We determine the share of Al replaced by Ga at which the lattice parameter c of AlIn3N4 (P3m1) reaches 11.231 Å within 0.004 Å, using PBEsol calculations in VASP. Calculations are available only at the following settings: 0, 33.3, 66.7 and 100 %.

The search starts at 33.3 %, giving 11.204 Å. The result is below the target. A single run does not indicate the direction, so 100 % is tested next, giving 11.241 Å. From a straight line through the last two runs, the target lies at about 82 %. The run at 66.7 %, the closest available setting, gives 11.219 Å. The search terminates with no qualifying setting. Between the neighbouring settings 66.7 % and 100 % the result crosses the target of 11.231 Å, but both values miss it by more than the tolerance. 100 % comes closest with 11.241 Å, and linear interpolation locates the target at roughly 85 %.